## Searching hafnium-doped crystals that contain silicon for a given change in volume per atom

The question here is which of 10 hafnium-doped crystals that contain silicon reaches a change in volume per atom of 1.134 %, within 0.080 %. Candidates are calculated one after the other with SevenNet-l3i5, using SevenNet.

Listed below is the distance to the site's neighbours for each candidate, known from calculations carried out earlier.

| candidate | crystal structure | defect | mean distance to neighbours (Å) |
|---|---|---|---|
| TiSi2O6 | C222 | Hf-doped, cell of 36 atoms | 1.939 |
| NbPt2Si3 | Pmc2_1 | Hf-doped, cell of 24 atoms | 2.811 |
| Zr4Co7Si6 | Im-3m | Hf-doped, cell of 34 atoms | 2.754 |
| Si3Ge2SnN8 | Pm | Hf-doped, cell of 28 atoms | 2.037 |
| W3MoSi8 | P2/m | Hf-doped, cell of 24 atoms | 2.701 |
| TiSi2 | Fddd | Hf-doped, cell of 36 atoms | 2.737 |
| BaMg2Zn2Si3 | P-4m2 | Hf-doped, cell of 32 atoms | 3.313 |
| ScCuSi | P-62m | Hf-doped, cell of 27 atoms | 3.004 |
| TiNbSi4 | F222 | Hf-doped, cell of 36 atoms | 2.890 |
| Ti3NbSi8 | Cm | Hf-doped, cell of 24 atoms | 2.741 |

Within hafnium-doped crystals that contain silicon, previous results show an opposite trend between the two properties: as the distance to the site's neighbours increases, the change in volume per atom mostly decreases. The next candidate is chosen with this in mind.

For the first candidate, Hf-doped TiSi2O6, the calculation gives 1.641 %. That is above the target. The next candidate therefore has a larger distance to the site's neighbours: Hf-doped W3MoSi8, at 2.701 Å, which gives 1.810 %. Against the rule of thumb, the result moved away from the target with Hf-doped W3MoSi8. The distance to the site's neighbours does not account for everything, so the search goes on. To bring the result down, the search picks a crystal with a larger distance to the site's neighbours: Hf-doped Zr4Co7Si6 (2.754 Å). It gives -0.238 %. Too low, so the next choice is Hf-doped TiSi2, whose distance to the site's neighbours is smaller (2.737 Å). The result is 1.107 %. With this result the search is complete. It took four runs in total.